The goal was to find, among 11 crystals of space group P-3m1 that contain aluminium, a crystal with a density of 3.75 g/cm³, give or take 0.20 g/cm³. Candidates were calculated one by one with PET-OMAD-S in UPET.

Before the search, the mean atomic mass was on hand for all candidates:

```
candidate,mean atomic mass (u)
Al3CoIr2,87
AlIn2P3,58
AlGa2N3,35
YAl5N6,26
TiNbAlC,45
MgAl2C2,20
AlNi2,48
BaAl2C2,43
CaAl2C2,24
Al2In,56
Al2CuPd,56
```

Among crystals of space group P-3m1 that contain aluminium, a higher mean atomic mass had mostly gone together with a higher density in earlier results. The search made use of this.

The first candidate was YAl5N6, with a density of 4.60 g/cm³.

Too high, and the search moved to a lower mean atomic mass, choosing MgAl2C2 (20 u), which gave 2.99 g/cm³.

According to a linear estimate, the target corresponded to a mean atomic mass of about 23 u. The best match left was CaAl2C2, at 24 u, giving 3.06 g/cm³.

Here the trail went cold. The wanted crystal, going by the results and the rule that had shaped the search, needed a mean atomic mass between 24 u and 26 u. Every candidate still waiting to be tried fell outside those bounds. Of all the crystals computed, CaAl2C2's value of 3.06 g/cm³ had been the closest.